Using VASP with PBE, we search for the share of O replaced by N that brings the gap between filled and empty levels of TiO2 (C2/m) to 0.23 eV within 0.10 eV. Calculations are available only at 0, 3.12, 6.25 and 12.5 %.

At 0 %, the result is 2.73 eV.

The opening run at an extreme setting came out too high, which leaves settings on one side only. At 6.25 %, the value is 0.63 eV.

The last step did not go far enough. The next run, at 12.5 %, gives 0.20 eV.

The result lies within tolerance, so the search stops after three runs.